At which strain along [001] under uniaxial stress does PtMo (Pmma) reach a density of 16.28 g/cm³, to within 0.01 g/cm³? This is settled by MEAM calculations run in LAMMPS. Runs can be done at -1, -0.5, 0, +0.5 and +1 % only.

First run at 0 %: 16.32 g/cm³. Current result is too high, and stretching a crystal usually lowers its density. That points to +1 %, which comes out at 16.25 g/cm³. Drawing a straight line through the two latest results puts the target at about +0.57 %, so +0.5 % is used as the nearest available setting. Result: 16.28 g/cm³. Close enough to 16.28 g/cm³. Done after three runs.